At what biaxial strain in the (001) plane does YNiC2 (Amm2) arrive at a volume per atom of 11.06 Å³, give or take 0.02 Å³? The search below answers this with LDA calculations in GPAW. Runs are available at -3, -2, -1 and 0 % and at no other settings.

A first calculation at 0 % yields 11.48 Å³. It is known that stretching a crystal usually gives it more volume. Since the value found so far is too high, the search shifts accordingly to -1 %, where the result is 11.34 Å³. Fitting a straight line to the last two points puts the target near -3.0 %. At -3 %, the nearest setting available, the result is 11.06 Å³. With that, the target of 11.06 Å³ is met within the tolerance, and three runs turned out to be enough.